To locate the share of Sc replaced by Lu that brings the maximum zone-centre vibration frequency of ScAuSn (half-Heusler) to 228.50 cm⁻¹ (tolerance 1.00 cm⁻¹), we carried out a series of r2SCAN+rVV10 calculations with the unnamed code. Calculations are available only at the following settings: 0, 25, 50, 75 and 100 %.

We began at 75 %, which yields 220.10 cm⁻¹. The value falls short of the target. To establish the direction of change, a second calculation was performed at 100 %, yielding 162.78 cm⁻¹.

The last step went in the wrong direction, so the next run was made on the other side, at 50 %. It gives 228.57 cm⁻¹. This agrees with the target of 228.50 cm⁻¹ within the tolerance, and the search ends after three runs. Interpolation between the calculated points places the exact value of 228.50 cm⁻¹ near 50.2 %.